### Adjusting the biaxial strain in its plane to reach a set mean nearest-neighbour distance in NbSe2 (single layer)

The aim was to find the biaxial strain in its plane for which NbSe2 (single layer) has a mean nearest-neighbour distance of 2.6242 Å, to a tolerance of 0.0007 Å. Calculations were carried out with PET-OMat-S in UPET 0.3.1. Runs are available at -0.5, 0, +0.5 and +1 % and at no other settings.

The first calculation, at 0 %, gave 2.6264 Å.

It is known that stretching a crystal usually moves its atoms apart. With the current value too high, the search moved to -0.5 %, where the result was 2.6228 Å. Although the target of 2.6242 Å is bracketed by the results for -0.5 % and 0 %, two neighbouring settings, neither lies within the tolerance, so the search stops without a match. The closest result is 2.6228 Å, obtained with -0.5 %. Interpolating linearly, the target would be reached at roughly -0.31 %.